A chosen mean nearest-neighbour distance for ScN (rock salt), reached by varying the thickness of a film with (001) faces

At which thickness of a film with (001) faces does the mean nearest-neighbour distance of ScN (rock salt) reach 2.2175 Å, within 0.0010 Å? Calculations with PBE in Quantum ESPRESSO should answer this. Calculations can be done at 6.8, 11.3, 15.8 and 20.3 Å and at no other setting.

Run one is at 6.8 Å and yields 2.1992 Å. We started at the end of the range, and the result came out too low. That leaves settings on one side only. Next is 11.3 Å, which gives 2.2043 Å. The last step helped but fell short, so we go on to 20.3 Å, which gives 2.2259 Å. The target lies between the results at 11.3 Å and 20.3 Å, so the next run is at 15.8 Å. It gives 2.2180 Å. That matches 2.2175 Å within the tolerance, so no more runs are needed.